The search covers 10 point defects in crystals that contain zinc. Sought: a maximum gap near the Fermi level of 2.3 eV within 0.1 eV, calculated with PBEsol in the unnamed plane-wave code, one candidate per run. Known distance to the site's neighbours per candidate, taken from previous calculations:

```
candidate    crystal structure                                                             defect  mean distance to neighbours (Å)
ZnIn2Se4                   I-4  Cd-doped, −1% biaxial strain in the (001) plane, cell of 35 atoms                            2.631
Mg3Zn2O5                  R-3m                                         Al-doped, cell of 40 atoms                            1.975
ZnSnP2                   I-42d                                                              5% Br                            2.798
ZnSnO3                     R-3                                         Se-doped, cell of 40 atoms                            2.461
Zn5Be2Se3S4                R3m                                         Sb-doped, cell of 42 atoms                            2.468
Mg3ZnO4                   Cmmm                                         Al-doped, cell of 48 atoms                            1.982
ZnSiO3                     R-3                                         In-doped, cell of 40 atoms                            2.106
ZnI2                         –                                   S-doped, sheet, cell of 36 atoms                            2.262
Zn5Te4Se                   R3m                                         Hg-doped, cell of 40 atoms                            2.758
MgZnO2                    P3m1                                                           11.1% Mn                            2.029
```

For point defects in crystals that contain zinc, distance to the site's neighbours and maximum gap near the Fermi level have mostly moved in opposite directions in earlier results: a larger distance to the site's neighbours, a smaller maximum gap near the Fermi level. Candidates are picked accordingly.

Run 1: Sb-doped Zn5Be2Se3S4. Result 1.0 eV. Since the value is below the target, MgZnO2 with 11.1% Mn follows, with its smaller distance to the site's neighbours of 2.029 Å. It gives 0.6 eV. Contrary to the expected trend, MgZnO2 with 11.1% Mn ends up further from the target. The distance to the site's neighbours does not account for everything. A smaller distance to the site's neighbours should raise the result. Candidate Al-doped Mg3Zn2O5 (1.975 Å) gives 2.3 eV. The target was 2.3 eV, and this crystal meets it. Search stopped after three runs.